## Al6SbAs3P2 (Cm): finding the strain along [001] under uniaxial stress that gives the wanted volume per atom

The volume per atom of Al6SbAs3P2 (Cm) should come to 23.713 Å³ (tolerance 0.020 Å³). The strain along [001] under uniaxial stress is varied, and each setting is calculated with PBE in the unnamed code. Calculations are limited to -0.8, 0, +0.8 and +1.6 %.

At 0 % the result is 23.547 Å³. Current value too low. As stretching a crystal usually gives it more volume, +1.6 % is the setting to try now. It gives 23.784 Å³. On a linear estimate the target lies at about +1.12 %. The closest setting that can be run is +0.8 %: 23.664 Å³. No setting meets the tolerance. The target of 23.713 Å³ lies between the results of +0.8 % and +1.6 %, which are neighbours, but neither is close enough. Closest is +0.8 %, at 23.664 Å³. A straight line between the two results reaches the target at about +1.13 %.